## Search for the share of Cl replaced by I that gives Cr2Br3Cl3 (single layer) the wanted mean nearest-neighbour distance

Here the question is at what share of Cl replaced by I the mean nearest-neighbour distance of Cr2Br3Cl3 (single layer) comes to 2.60 Å within 0.01 Å, and it is answered by r2SCAN calculations run in VASP 6.6.1. At 0, 33.3, 66.7 and 100 %, and at no other setting, runs could be performed.

The search begins at 33.3 %, where the result is 2.46 Å. A second run at 66.7 % is needed, since the first value lies below the target and says nothing about the direction. It returns 2.51 Å. The last step went in the right direction but not far enough, so the next run is at 100 %, which gives 2.60 Å. That is close enough to 2.60 Å, and the search concludes after three runs.

Listed in the following table, in the order in which they were carried out, are all runs described above.

```
share replaced (%)  mean nearest-neighbour distance (Å)
33.3                                               2.46
66.7                                               2.51
100                                                2.60
```